Calculations with PBE in Quantum ESPRESSO 7.5 are used to search 12 crystals that contain titanium for one whose density of states near the Fermi level comes to 0.25 states/eV per atom, allowing a deviation of 0.04 states/eV per atom, with one candidate calculated at a time. The mean nearest-neighbour distance of each candidate, known from earlier calculations, is listed in the following table.

| candidate | mean nearest-neighbour distance (Å) |
|---|---|
| HfTi2C3 (I4/mmm) | 2.1543 |
| Hf2Ti2NbC5 (R3m) | 2.2296 |
| TiC (P6_3/mmc) | 2.0869 |
| TiPdGe (P4/nmm) | 2.6106 |
| TiNbO4 (P-4m2) | 1.9639 |
| ZrTi2MoC4 (C2/m) | 2.1789 |
| TiTaIr4 (F-43m) | 2.7180 |
| Ca3TiAs2C (P-6m2) | 2.6328 |
| TiPtRuW (P4mm) | 2.5992 |
| Ti2NbN2 (R3m) | 2.1259 |
| Hf2Ti3C2N3 (R3m) | 2.1887 |
| TiGa (P4/mmm) | 2.8100 |

Previous results for crystals that contain titanium suggest a common trend: where the mean nearest-neighbour distance is larger, the density of states near the Fermi level is mostly higher as well, and the search draws on this.

The search begins with TiGa, whose density of states near the Fermi level comes out as 0.71 states/eV per atom. With the value too high, the next choice is TiPdGe, which has a smaller mean nearest-neighbour distance of 2.6106 Å and gives 0.84 states/eV per atom. The outcome for TiPdGe goes against the rule of thumb, since it lies further from the target, and so the mean nearest-neighbour distance cannot be all that matters. The search carries on. With the value too high, the next choice is HfTi2C3, which has a smaller mean nearest-neighbour distance of 2.1543 Å and gives 0.14 states/eV per atom. From a straight line through the last two results, the target should correspond to a mean nearest-neighbour distance of roughly 2.2260 Å, and the nearest remaining candidate, Hf2Ti2NbC5 with 2.2296 Å, gives 0.23 states/eV per atom. This crystal is therefore the one that was sought, and the search ends here.